For HfO2 (P4_2/nmc), the thickness of a film with (100) faces is varied until the electron affinity comes to 0.996 eV, within 0.006 eV. The calculations use PBE0@PBE in GPAW. Geometries were taken from a prior relaxation with PBEsol. The available settings are 5.3, 7.1, 8.9 and 10.7 Å, and runs at any other setting are not possible.

The search begins at 5.3 Å, which gives 1.243 eV.

Too high at the extreme setting, so the next run moves inward. At 8.9 Å the result is 1.012 eV.

Moving further the same way, to 10.7 Å, gives 0.997 eV.

That meets the target of 0.996 eV. Search complete.